Calculations with LDA in SIESTA 5.4.2 are used to identify, among 10 films with (11-20) faces, a crystal with an ionisation energy of 7.266 eV, within 0.070 eV. Candidates are taken one at a time. The candidates and their band gaps, taken from earlier calculations, are as follows.

```
candidate         crystal structure                   film  band gap (eV)
GeSn2C(11-20)                  P3m1                  7.9 Å           0.35
Zn2TeSe(11-20)                  R3m                  8.3 Å           1.88
In2SiS(11-20)                   R3m                  4.3 Å           1.46
ZnSnSb2(11-20)                  R3m                  4.4 Å           0.50
MgCdS2(11-20)                  P3m1                  8.1 Å           2.66
Al4PN3(11-20)                  P3m1                  4.9 Å           1.40
CdHgSeS(11-20)                  R3m                  4.2 Å           1.75
CaPbTeS(11-20)                    –  9 Å, S at the surface           1.45
LiNbO3(11-20)                   R3c                  7.6 Å           2.60
AlGaInAs3(11-20)               P3m1                  6.1 Å           0.29
```

Among films with (11-20) faces, earlier calculations indicate that those with a larger band gap generally also have a higher ionisation energy, and the selection was made on this basis.

The search begins with Al4PN3(11-20), which gives 5.226 eV.

Since the result is too low, LiNbO3(11-20) is chosen next for its larger band gap of 2.60 eV. Its calculated value is 7.300 eV.

This crystal is therefore the one sought.